At which strain along [001] under uniaxial stress does the density of BaTi2Sb2S (P4/mmm) come to 5.655 g/cm³, within 0.004 g/cm³? I used PET-OMat-S calculations in UPET to find out. The answer has to come from runs at -0.8, 0, +0.8 and +1.6 %, as I cannot run at any other setting.

A first calculation at 0 % gives 5.685 g/cm³.

The current value is too high. From physics, stretching a crystal usually lowers its density. The next setting is therefore +0.8 %, and there the value is 5.656 g/cm³. This is within the tolerance, so I ended the search here.